Which of 10 crystals that contain cadmium has a transverse speed of sound of 1.60 km/s, within 0.03 km/s? The transverse speed of sound is calculated for one candidate at a time with r2SCAN in VASP.

For all candidates, the mean atomic mass is known in advance. It is listed here.

```
candidate,mean atomic mass (u)
Cd2HgTe3 (P3m1),135
Cd4SeS3 (P3m1),78
Cd2TeSe (Pmn2_1),108
K4CdAsP (R3m),54
Cr2CdSe4 (spinel),76
Cd4TeSe3 (Pmm2),102
Cd3SeS2 (Imm2),80
In2CdSnAs2P2 (Fmm2),84
Cd4Se3S (P-43m),90
Cd3SeS2 (P-3m1),80
```

The choice is guided by earlier results for crystals that contain cadmium. In these, a higher mean atomic mass mostly comes with a lower transverse speed of sound. Cr2CdSe4 is calculated first. It gives 2.23 km/s. This is too high. A crystal with a higher mean atomic mass is next: Cd2TeSe, with 108 u. It gives 1.62 km/s. That is close enough to 1.60 km/s. This crystal is the one looked for.